**What pressure gives Si (P6_3/mmc) the minimum direct gap we want?**

At which pressure does the minimum direct gap of Si (P6_3/mmc) reach 1.104 eV, give or take 0.010 eV? Calculations with revPBE in GPAW 26.7.0 can answer that. The choice is limited to the settings that can actually be calculated, namely 0, 2, 4 and 8 GPa.

At 0 GPa, the first calculation comes out at 0.989 eV. The opening run sat at one end of the range of settings, and its value was too low. With only one direction left to explore, we move to 2 GPa, which produces 1.048 eV. The last two runs, joined by a straight line, reach the target at roughly 3.9 GPa. So the next run is at 4 GPa, the nearest setting available, giving 1.103 eV. This is close enough to the target of 1.104 eV, and the search stops.